At what biaxial strain in the (0001) plane does Be3Cd3Se5S (P3m1) have a band gap of 0.489 eV, within 0.030 eV? Calculations with PBEsol in GPAW 26.7.0 answer this. Relaxed structures served as input, obtained beforehand with PBE. Of all possible settings, only -4.5, -3, -1.5 and 0 % are covered by calculations.

The search begins at 0 %, with a result of 0.843 eV. Too high a value at the very first setting, which lies at one end of the range, leaves settings on one side only. Of these, −1.5 % is tried next and gives 0.690 eV. Drawing a straight line through the two latest results puts the target near −3.5 %. At −3 %, the nearest setting, the result is 0.496 eV. That result meets the target of 0.489 eV within the tolerance, so no further runs are needed.